## Finding a wanted effective hole mass among crystals of four elements

Which of 8 crystals of four elements has an effective hole mass of 0.372 mₑ, within 0.020 mₑ? We calculate the effective hole mass one candidate at a time with r2SCAN+SOC in the unnamed plane-wave code. All calculations start from structures relaxed earlier with r2SCAN. The table below lists the minimum direct gap for every candidate, taken from earlier calculations.

| candidate | minimum direct gap (eV) |
|---|---|
| CdAg2SiS4 (I-42m) | 1.530 |
| Lu2YAlN4 (R3m) | 1.472 |
| YSc2AlN4 (I4/mmm) | 0.747 |
| Cs3K2AgSb2 (R-3m) | 1.703 |
| YSc2AlN4 (R3m) | 1.735 |
| YSc2GaN4 (I4/mmm) | 0.880 |
| CuSiAsS (R3m) | 0.615 |
| BaTiAg2S4 (I222) | 0.584 |

We let earlier results for crystals of four elements guide the choice. In those, the ones with a larger minimum direct gap mostly have a larger effective hole mass. We start with Lu2YAlN4, whose effective hole mass comes out as 0.398 mₑ. Too high. We move to YSc2GaN4, whose minimum direct gap is smaller at 0.880 eV, and get 0.472 mₑ. The result for YSc2GaN4 moved away from the target, against the rule of thumb, so the minimum direct gap is not all that counts. The search goes on. With the result above the target, the next choice is YSc2AlN4 (I4/mmm), which has a smaller minimum direct gap of 0.747 eV. Its result is 0.442 mₑ. Since the result is above the target, we pick a crystal with a smaller minimum direct gap, namely CuSiAsS (0.615 eV). It gives 0.384 mₑ. That meets the target of 0.372 mₑ, and this crystal is the one we were after.